This section seeks, among 13 films with (100) faces that contain oxygen, a crystal whose electron affinity equals 2.40 eV to within 0.10 eV, with each candidate calculated in turn using LDA as implemented in SIESTA 5.4.2. The geometries were not relaxed anew here, but taken from an earlier relaxation with PBE.

For each of the candidates, the band gap is known from previous calculations, as summarised in the table that follows.

| candidate | crystal structure | film | band gap (eV) |
|---|---|---|---|
| YClO(100) | P4/nmm | 7.8 Å | 4.6 |
| HfWO4(100) | P-1 | 5.0 Å | 0.4 |
| TiWO5(100) | Pmn2_1 | 3.8 Å | 2.6 |
| AlGaO3(100) | C2/m | 11.8 Å | 2.8 |
| AlInO3(100) | C2/m | 12.8 Å | 2.2 |
| YZnAsO(100) | P4/nmm | 7.9 Å | 1.2 |
| SnSiO4(100) | P-42_1m | 4.5 Å | 2.4 |
| CdSiO3(100) | C2/m | 6.7 Å | 2.2 |
| ZrO2(100) | Pca2_1 | 8.0 Å | 3.5 |
| In2O3(100) | C2/m | 6.4 Å | 0.9 |
| Mg3ZnO4(100) | I4/mmm | 6.4 Å | 2.5 |
| HfO2(100) | P4_2/nmc | 7.2 Å | 3.7 |
| SnO2(100) | P4_2/nmc | 10.8 Å | 0.2 |

Among films with (100) faces that contain oxygen, a larger band gap has mostly gone together with a smaller electron affinity in earlier results, which provides a guide for the search.

1. The search begins with ZrO2(100), whose electron affinity comes out as 3.79 eV.
2. The result is too high, so a candidate with a larger band gap is needed, and YClO(100), at 4.6 eV, gives 1.70 eV.
3. Drawing a straight line through the two most recent results places the target near a band gap of 4.2 eV, so HfO2(100), the closest of those left at 3.7 eV, is calculated next and yields 2.52 eV.

Across the three runs carried out, no crystal met the requirement. The guiding rule and the values already obtained indicate that the desired band gap should lie between 3.7 eV and 4.6 eV, and because none of the untried candidates falls inside these bounds, the search was brought to an end. The nearest value was found for HfO2(100), namely 2.52 eV.